## Matching a required elastic constant C11 within a set of crystals that contain tungsten

Which of 12 crystals that contain tungsten has an elastic constant C11 of 169 GPa, within 10 GPa? Candidates were calculated one at a time using PET-MAD-S 1.6+D3(BJ) in UPET 0.3.1.

Earlier calculations had given the following values of mean nearest-neighbour distance for the candidates.

| candidate | mean nearest-neighbour distance (Å) |
|---|---|
| WMoO4 (P-3m1) | 2.03 |
| Ga3In3WO12 (R3) | 1.94 |
| W2Mo2TeSe7 (P3m1) | 2.54 |
| WMoTe4 (P-6m2) | 2.72 |
| WSeS (P-3m1) | 2.45 |
| WMoSe2S2 (P-6m2) | 2.46 |
| WMoO4 (P-6m2) | 2.03 |
| WS2 (P6_3/mmc) | 2.41 |
| Sc3Ga3WO12 (R3) | 1.92 |
| Ba3WO6 (R-3) | 2.14 |
| Mg3WO6 (R-3) | 1.94 |
| WSe2 (P6_3/mmc) | 2.53 |

For crystals that contain tungsten, earlier results indicated that the elastic constant C11 was mostly lower where the mean nearest-neighbour distance was larger. The search made use of this. The initial candidate, WMoO4 (P-6m2), yielded an elastic constant C11 of 485 GPa. Too high. The next candidate, WMoTe4, had a larger mean nearest-neighbour distance (2.72 Å) and gave 119 GPa. Drawing a straight line through the last two points gave a mean nearest-neighbour distance of about 2.63 Å. W2Mo2TeSe7, with 2.54 Å, was nearest among those left and yielded 166 GPa. This crystal fulfilled the target, 169 GPa, and the search ended after three runs.